At which biaxial strain in the (0001) plane the in-plane stress of MgZn3O4 (P3m1) reaches 4.213 GPa, within 0.400 GPa, is determined below by a series of r2SCAN calculations in VASP. The available runs are restricted to the settings -2, -1, +1 and +2 %.

The initial run is made at +1 % and gives 2.187 GPa. The last value was too low. Because more stretching needs more tensile stress, the search continued at +2 %, where the value is 3.956 GPa. With this result the target of 4.213 GPa is met within the tolerance, and the search ends.